At which biaxial strain in the (10-10) plane does the mean nearest-neighbour distance of K3NaS2O8 (P-3m1) reach 1.7952 Å, within 0.0010 Å? Calculations with PBEsol in VASP answer this. Runs are possible only at -1.2, 0, +1.2 and +2.4 %.

The first run, at +1.2 %, gives 1.8111 Å. So far the value is too high. Given that stretching a crystal usually moves its atoms apart, -1.2 % is run next and produces 1.7957 Å. This is within the tolerance, so the search ends.